We searched for the thickness of a film with (311) faces that brings the surface energy of V (bcc) to 2.58 J/m² within 0.01 J/m², calculating each setting with MEAM in LAMMPS 22 Jul 2025. Calculations are available only at 4.1, 5, 5.9 and 6.8 Å, so the answer is limited to these settings.

The first run, at 4.1 Å, gives 2.51 J/m². With the first run at an extreme setting giving too low a value, there was only one way to go, and 5.9 Å was run next, giving 2.67 J/m². With the target between the values at 4.1 Å and 5.9 Å, we tried 5 Å, between the two, which yields 2.58 J/m². With 2.58 J/m² at 5 Å, the target of 2.58 J/m² is met, and the search ends after three runs.